Our aim is to find the share of Ga replaced by Al at which GaSb (zinc blende) has a transverse speed of sound of 2.566 km/s, within 0.010 km/s. To this end we carry out a series of r2SCAN calculations in GPAW 26.7.0. The only settings at which we can run the calculation are 0, 25, 50, 75 and 100 %.

The search opens with a run at 0 %, which gives 2.515 km/s. A value that is too low at an end of the range tells us which way to go, since settings exist on one side only. The next step is 50 %, and this run gives 2.636 km/s. A straight line through the last two runs reaches the target at about 21 %. The nearest available setting is 25 %, which gives 2.572 km/s. Since this is within the tolerance of the target, the search ends at this point.

To summarise the procedure, the table lists every run described so far, in the sequence in which it was performed.

<table>
<tr><th>share replaced (%)</th><th>transverse speed of sound (km/s)</th></tr>
<tr><td>0</td><td>2.515</td></tr>
<tr><td>50</td><td>2.636</td></tr>
<tr><td>25</td><td>2.572</td></tr>
</table>